We look for the pressure that gives TaVO5 (I4mm) a volume per atom of 16.889 Å³, to within 0.100 Å³. Each run is a PET-OMAD-S calculation in UPET. Each run must use one of the listed settings. These are 0, 4, 8 and 16 GPa.

Run one is at 16 GPa. It yields 14.927 Å³.

Our value is too low. Because pressure lowers the volume per atom, the search moves toward 4 GPa. That run gives 16.493 Å³.

A straight line through the last two runs reaches the target near 1.0 GPa. The closest available setting is 0 GPa. It gives 16.950 Å³.

That is close enough to 16.889 Å³. The search stops after three runs.